YCd4SbO4 (P4/mmm): finding the pressure that gives the wanted lattice parameter a

The question here is which pressure gives YCd4SbO4 (P4/mmm) a lattice parameter a of 4.663 Å, within 0.006 Å. I calculated it with PBE in VASP. I have 0, 2.5, 5 and 7.5 GPa to choose from when setting up runs, and nothing in between.

First run: 2.5 GPa, result 4.712 Å.

The result so far is too high. Since pressure usually shortens the lattice parameters, I moved to 7.5 GPa, which gives 4.650 Å.

The target lies between the results at 2.5 GPa and 7.5 GPa, so I tried 5 GPa, in between. It gives 4.680 Å.

I stopped here without a setting that works. The neighbours 5 GPa and 7.5 GPa give results on either side of 4.663 Å, and neither falls within the tolerance. 7.5 GPa comes closest with 4.650 Å. Interpolating linearly between them gives about 6.4 GPa.